## Adjusting the biaxial strain in the (10-10) plane to set the volume per atom of Co3Sn2S2 (R-3m)

The question was at which biaxial strain in the (10-10) plane the volume per atom of Co3Sn2S2 (R-3m) would reach 15.757 Å³, within 0.010 Å³. Calculations with PET-OMat-S in UPET were used to answer it. Calculations could be performed at -1.5, -1, -0.5 and 0 %, and at these settings alone.

The first run, at −1.5 %, gave 15.467 Å³. Because stretching a crystal usually gives it more volume, and the value up to this point was too low, −1 % was taken as the next setting. It yielded 15.561 Å³. By a linear estimate through the last two points, the target lay at about +0.04 %. At 0 %, the nearest setting that could be used, the result was 15.759 Å³. The result was therefore close enough to the target of 15.757 Å³, and no further runs were made.

All calculations mentioned in this section appear below, listed in the sequence in which they were run.

| strain (%) | volume per atom (Å³) |
|---|---|
| −1.5 | 15.467 |
| −1 | 15.561 |
| 0 | 15.759 |